The task is to find the biaxial strain in the (0001) plane at which ZnCdHgS3 (P3m1) has a minimum direct gap of 0.99 eV, within 0.01 eV, using G0W0@PBE in VASP. Before these calculations, all structures had been relaxed with PBEsol. The choice is limited to -3.6, -2.4, -1.2 and 0 %, since runs are possible only there.

Starting at 0 %, the value is 1.05 eV.

At the first setting, which lies at one end of those available, the value is too high. It follows that the next candidate is -2.4 %. This run gives 0.99 eV. This is within the tolerance, so the search ends after two runs.